## A search through crystals that contain zinc for a given band gap

This search aims to find which of 11 crystals that contain zinc reaches a band gap of 0.625 eV, to within 0.100 eV. The calculations use vdW-DF-cx in SIESTA 5.4.2, one crystal after another.

The table below gathers the formation energy of each candidate, taken from earlier calculations.

| candidate | formation energy (eV/atom) |
|---|---|
| ZnCdP4 (F222) | -0.09 |
| Mg3Zn2O5 (R-3m) | -2.38 |
| Ta3Zn (Pmm2) | 0.15 |
| ZnGeN2 (P-6m2) | 0.51 |
| MgZnSe2 (R-3m) | -0.90 |
| MgZnAl2Ga2O8 (Imm2) | -2.53 |
| Cu2ZnSnS4 (I-42m) | -0.59 |
| Mg2ZnCdS4 (Cm) | -1.15 |
| Mg2ZnHgTe4 (Cm) | -0.52 |
| ZnPb2Te3 (P-3m1) | -0.30 |
| Mg5Zn2S7 (Immm) | -1.37 |

The choice is guided by a trend seen in earlier results for crystals that contain zinc: those with a higher formation energy mostly have a smaller band gap.

1. To start with, Mg2ZnCdS4 is calculated and gives 2.154 eV.
2. Being too high, the result points towards a higher formation energy, so Ta3Zn is tried next. Its formation energy is 0.15 eV/atom, and it yields 0.000 eV.
3. Following a straight line through the last two points leads to a formation energy of about -0.23 eV/atom. The best match left is ZnPb2Te3, with -0.30 eV/atom, and the calculation returns 0.000 eV.
4. Since the value is below the target, the search moves to a crystal with a lower formation energy, namely Cu2ZnSnS4 (-0.59 eV/atom), which gives 0.000 eV.
5. Being too low, the result points towards a lower formation energy, so MgZnSe2 is tried next. Its formation energy is -0.90 eV/atom, and it yields 0.589 eV.

The result sits close enough to the target to settle the matter, and the search ends with this crystal after five runs.